Which of 16 crystals that contain vanadium had an effective hole mass of 2.2 mₑ, within 0.1 mₑ? We calculated one candidate after another with r2SCAN in GPAW 26.7.0. From earlier calculations, the candidates had the following values of minimum direct gap:

| candidate | structure | minimum direct gap (eV) |
|---|---|---|
| VBO4 | I-4 | 3.32 |
| V2MoO8 | Cmm2 | 1.59 |
| VIn2PO8 | Amm2 | 3.74 |
| TaVO5 | P2_1/m | 2.06 |
| TaVO5 | Pmm2 | 1.55 |
| LuVS4 | I4_1/amd | 0.91 |
| Cs2LiVS4 | Fddd | 1.87 |
| Cs2CaV4O12 | P4/mmm | 2.83 |
| YVNi2Sn2 | R3m | 0.84 |
| K2LiVS4 | Fddd | 1.82 |
| YVS4 | I4_1/amd | 0.94 |
| LuVSe4 | I4_1/amd | 0.61 |
| Rb2LiVS4 | Fddd | 1.84 |
| Na3VSe4 | I-43m | 0.88 |
| VCu3Se2S2 | Cmm2 | 1.41 |
| YVSe4 | I4_1/amd | 0.65 |

The choice was guided by earlier results for crystals that contain vanadium: a larger minimum direct gap mostly went with a larger effective hole mass.

We started with YVS4, which gave 1.2 mₑ. The result was below the target, so TaVO5 (P2_1/m) came next, at a larger minimum direct gap of 2.06 eV. It gave 2.4 mₑ. The linear estimate pointed to a minimum direct gap of about 1.87 eV. Among the remaining candidates, Cs2LiVS4 was nearest with 1.87 eV, and it gave 2.3 mₑ. After three runs, Cs2LiVS4 gave 2.3 mₑ and met the target.